### Which of the crystals that contain germanium has the wanted minimum direct gap

Which of 11 crystals that contain germanium has a minimum direct gap of 2.14 eV, within 0.20 eV? I calculated the minimum direct gap for one candidate at a time, using PBEsol in GPAW. Earlier calculations already give the volume per atom of every candidate. They are listed below.

| candidate | structure | volume per atom (Å³) |
|---|---|---|
| TiPtGe | half-Heusler | 17.294 |
| Mg2SiGeO6 | R3 | 9.367 |
| SiGeSnO6 | P1 | 14.372 |
| ZrTiGe2O6 | P4mm | 12.967 |
| TiNiGe | half-Heusler | 14.593 |
| Hf3GeO8 | Pmm2 | 10.812 |
| Na4GeO3 | Cc | 15.358 |
| Ba2GeSnF12 | C2/m | 14.440 |
| HfGeTe4 | Cmc2_1 | 28.285 |
| Ge5Te2Se2S | Cm | 22.967 |
| Ge2SiN4 | R3m | 9.454 |

Earlier results for crystals that contain germanium point to a rule that holds for most of them: a larger volume per atom goes with a smaller minimum direct gap. The candidates were picked on that basis.

The search begins with TiPtGe, whose minimum direct gap is 1.79 eV.

The result is below the target, so I took Na4GeO3, with a smaller volume per atom of 15.358 Å³. It gives 2.12 eV.

This is the crystal in question. The search is finished after two runs.